### A step-by-step screen of crystals of the CsCl type that contain cobalt for a wanted elastic constant C12

Here we search among 10 crystals of the CsCl type that contain cobalt for a crystal with an elastic constant C12 of 131.76 GPa, give or take 3.00 GPa. Each candidate is calculated separately with PBEsol in VASP 6.6.1.

Before we start, it helps to look at what earlier calculations tell us. The following table gives the mean nearest-neighbour distance for each candidate.

| candidate | mean nearest-neighbour distance (Å) |
|---|---|
| CoSn | 2.69 |
| CoAg | 2.60 |
| MnCo | 2.43 |
| GaCo | 2.46 |
| CoMo | 2.56 |
| CoGe | 2.50 |
| NbCo | 2.64 |
| InCo | 2.66 |
| CoCu | 2.42 |
| ZnCo | 2.45 |

We can let earlier results guide the search. Among crystals of the CsCl type that contain cobalt, those with a larger mean nearest-neighbour distance have mostly shown a lower elastic constant C12.

To get started, we calculate MnCo and obtain 168.46 GPa.

The result is too high. Following our rule, we turn to CoGe, which has a larger mean nearest-neighbour distance of 2.50 Å, and obtain 156.59 GPa.

Estimate by straight line: mean nearest-neighbour distance ≈ 2.65 Å. Next NbCo (2.64 Å): 182.45 GPa.

For NbCo the rule of thumb fails, since the value moved away from the target. We keep in mind that the mean nearest-neighbour distance is not all that counts and continue. To bring the value down toward the target, we pick a crystal with a larger mean nearest-neighbour distance, namely CoSn with 2.69 Å. It yields 130.83 GPa.

That is close enough to 131.76 GPa, which makes this crystal the one we wanted. We needed four runs to find it.